Target mean nearest-neighbour distance of TaW7 (P2/m): search over strain along [001] under uniaxial stress

Calculations with EAM in LAMMPS were used to determine the strain along [001] under uniaxial stress at which the mean nearest-neighbour distance of TaW7 (P2/m) reaches 2.7084 Å, within 0.0030 Å. No settings other than -2.25, -1.5, -0.75 and 0 % were considered in the calculations.

The search is started at 0 %, where 2.7375 Å is obtained.

The next run used -0.75 %, which gave 2.7276 Å. This setting was chosen on the side indicated by physics, since stretching a crystal usually moves its atoms apart and the preceding value was too high.

The last two runs, joined by a straight line, place the target at about -2.20 %. At -2.25 %, the nearest setting available, 2.7026 Å is obtained.

The target lies between the results at -2.25 % and -0.75 %, so -1.5 %, which lies between them, is taken next. It gives 2.7153 Å.

The closest result, 2.7026 Å, was obtained with -2.25 %, but it lies outside the tolerance, as does the result for the other neighbouring setting. Of the two settings, -2.25 % and -1.5 %, neither reaches 2.7084 Å, which lies between their results. Linear interpolation gives about -1.91 %.